Here the biaxial strain in the (0001) plane is varied until the band gap of WMo3Se5S3 (P3m1) comes to 0.24 eV, allowing 0.01 eV either way. Each run is a PBE+D3(BJ) calculation in VASP 6.6.1. Only the following settings can be run: -3.6, -2.4, -1.2 and 0 %.

Starting at -2.4 %, the calculation gives 0.30 eV.

The value is above the target. With only one point the direction is unknown, so I tried 0 % next, which gives 0.25 eV.

That falls within the tolerance around the target, which ends the search.